### Picking one of the crystals that contain platinum by its mean nearest-neighbour distance

Here is our question. Which of 12 crystals that contain platinum has a mean nearest-neighbour distance of 2.77 Å, within 0.02 Å? We calculate the mean nearest-neighbour distance for one candidate at a time, using vdW-DF-cx in SIESTA 5.4.2.

We already know the mean atomic mass of each candidate. They are shown in the table below.

```
candidate            mean atomic mass (u)
PtReTe2Se2 (Pm)                    132.41
Li2InPt (F-43m)                     80.95
PtIrSi2 (Pmc2_1)                   110.87
CoNiPdPt (Pmmm)                    104.78
CoPd2PtSi4 (Pm)                     72.40
LiPtF6 (R-3)                        39.50
NaPt2 (cubic Laves)                137.72
VPtTe2S2 (P2/m)                     94.22
ZrPtSi (Pnma)                      104.80
PtSeO (P3m1)                        96.68
Ni2PtSi2Ge (Pm)                     73.54
InCuAgPt (Pmmm)                    120.33
```

We can use earlier results for crystals that contain platinum. In these, a higher mean atomic mass usually comes with a larger mean nearest-neighbour distance. So the mean atomic mass helps us choose.

The search starts at ZrPtSi. There the mean nearest-neighbour distance is 2.58 Å.

This result is too low. So we pick a crystal with a higher mean atomic mass. We choose InCuAgPt, whose mean atomic mass is 120.33 u. It gives 2.78 Å.

That is a match. The crystal meets the target of 2.77 Å, and the search ends after two runs.